The biaxial strain in its plane at which the maximum zone-centre phonon frequency without LO shift of ZrAsBr (single layer) reaches 254.3 cm⁻¹, within 1.0 cm⁻¹, is determined from calculations with PET-MAD-S 1.6 in UPET 0.3.1. The set of settings for which runs are possible is limited to 0, +1, +2 and +4 %.

Starting at 0 %, the calculation yields 260.1 cm⁻¹. A value that was too high was obtained at the extreme setting used first, so that only one side of the range was left to be searched. The calculation with +1 % gave 254.0 cm⁻¹. This result meets the target within the tolerance. The search was accordingly concluded, two runs having been made in all.